This search goes through 15 crystals of four elements, calculating the band gap of each in turn with WC in Quantum ESPRESSO 7.5, until one reaches 2.344 eV within 0.100 eV. Prior to these calculations, PBEsol was used to relax the structures.

Each candidate's mean atomic mass is known in advance and listed below.

| candidate | mean atomic mass (u) |
|---|---|
| BaSrTi2O6 (Pmm2) | 41.67 |
| Ba2LiReO6 (Fm-3m) | 56.38 |
| ZnAl4CdO8 (Cm) | 29.55 |
| Ti4Zn3SnO12 (Im-3) | 34.92 |
| HfTaNb2N4 (P4/mmm) | 75.16 |
| CrW3C2N2 (Fmm2) | 81.94 |
| NaAsCO (R3m) | 31.48 |
| Zr2TiSn3O9 (Amm2) | 48.70 |
| La2Si3N4O3 (P-42_1m) | 38.84 |
| CoPbSeO (Cmcm) | 90.28 |
| VW3Si6Ge2 (Cm) | 76.35 |
| ZrSnPb2O6 (Pmm2) | 72.03 |
| Ti6VSiC4 (P-6m2) | 34.52 |
| BaCaMn2Bi4 (P4mm) | 140.40 |
| KGaSnO4 (P6_3) | 41.65 |

The choice is guided by earlier results for crystals of four elements: where the mean atomic mass is higher, the band gap is mostly smaller. The first candidate is La2Si3N4O3, and its band gap comes out as 2.826 eV. That is too high, so a crystal with a higher mean atomic mass is next: Ba2LiReO6, whose mean atomic mass is 56.38 u. It gives 1.884 eV. Linear estimate: a mean atomic mass near 47.81 u. The closest remaining candidate is Zr2TiSn3O9 at 48.70 u, which yields 1.938 eV. Too low. Turning to a lower mean atomic mass, the next candidate is KGaSnO4 (41.65 u), which gives 2.307 eV. This is the crystal that was looked for. It meets 2.344 eV, and the search needed four runs.